The lattice parameter a of Cu3Pt (Cu3Au type) depends on the pressure. The setting at which it reaches 3.650 Å, within 0.003 Å, is located here by calculations with PBEsol in VASP. The available settings are restricted to 0, 3, 6, 9 and 12 GPa, and no intermediate values can be computed.

The search begins at 9 GPa, where the value obtained is 3.619 Å. At this stage the result is too low. It is known that pressure usually shortens the lattice parameters, and the search therefore moves to 6 GPa, where the value is 3.635 Å. A linear estimate from the last two results places the target near 3.2 GPa. The run is therefore made at 3 GPa, the closest setting available, and yields 3.651 Å. The deviation from the target is within the tolerance, and the search ends here.

All runs discussed in this entry are summarised in the table below, in chronological order.

```
pressure (GPa)	a (Å)
9	3.619
6	3.635
3	3.651
```